For LiZrPt2 (Heusler), the pressure is sought at which the Fermi velocity equals 7.452 ×10⁵ m/s, with a tolerance of 0.010 ×10⁵ m/s. The values are obtained from calculations with PW91 in SIESTA. For this purpose, computations are limited to the values 0, 2, 4 and 6 GPa.

The starting point is 0 GPa, which gives 7.313 ×10⁵ m/s.

At the limit of the range the value obtained was lower than required. The search therefore moves inward to 2 GPa, for which the calculation gives 7.383 ×10⁵ m/s.

A straight line fitted to the last two values meets the target at approximately 4.0 GPa. The run at 4 GPa, the setting closest to this estimate, returns 7.448 ×10⁵ m/s.

With this result the target of 7.452 ×10⁵ m/s is met within the tolerance, and the search is complete.